**Finding the pressure that gives Ti3Cu5IrW (Amm2) a chosen mean nearest-neighbour distance**

For Ti3Cu5IrW (Amm2), the task is to find the pressure at which the mean nearest-neighbour distance equals 2.5406 Å to within 0.0020 Å. The runs below are PET-MAD-S 1.6 calculations done in UPET. The set of allowed settings is limited to 0, 2, 4, 6 and 8 GPa.

The search begins with a run at 0 GPa, which gives 2.5710 Å. To correct a value that is too high, we use the fact that pressure usually brings the atoms closer together. This leads to 2 GPa, and the run gives 2.5610 Å. The last two runs define a straight line, which crosses the target at about 6.1 GPa. At 6 GPa, the nearest available setting, the result is 2.5403 Å. This is within the tolerance, so the search ends after three runs.